## Screening crystals of space group P312 that contain oxygen for a given density

Aim: among 11 crystals of space group P312 that contain oxygen, find one with a density of 4.810 g/cm³ (tolerance 0.070 g/cm³). Each candidate is calculated in turn with SevenNet-0, using SevenNet.

Candidates with their known mean atomic mass:

```
candidate      mean atomic mass (u)
ScGaCu2O4                        38
TiSnO4                           38
KAuSeO6                          46
SrMnTeO6                         41
SrMoSnO6                         44
ScAlCu2O4                        33
SrHf2Si6PbO18                    40
InAg5AsO6                        63
PbSbAsO6                         56
ScInCu2O4                        44
SrMoTeO6                         45
```

In earlier results for crystals of space group P312 that contain oxygen, a higher density was mostly found together with a higher mean atomic mass. This steers the choice.

Started with InAg5AsO6. Its density comes out at 7.569 g/cm³.

Going to a lower mean atomic mass because the value is too high: SrMoSnO6, mean atomic mass 44 u, result 4.892 g/cm³.

Since the last result is too high, tried SrMnTeO6 (a lower mean atomic mass, 41 u) and got 4.814 g/cm³.

This crystal meets the target of 4.810 g/cm³. Search ended after three runs.